### Determination of the pressure at which CdGeAs4P2 (P-6m2) reaches a target density

This search determines the pressure that brings the density of CdGeAs4P2 (P-6m2) to 6.5 g/cm³, within 0.1 g/cm³. Calculations use PBE+D3(BJ) and are performed in VASP. Runs are available only at the following settings: 0, 3, 6 and 12 GPa.

First run: setting 12 GPa, result 6.8 g/cm³. The current result is too high. It is known that pressure raises the density. Accordingly, 3 GPa is chosen next. Result: 6.3 g/cm³. A straight line through the last two runs reaches the target at about 6.6 GPa. The nearest available setting is 6 GPa, which gives 6.5 g/cm³. The search is terminated: the tolerance is satisfied after three runs.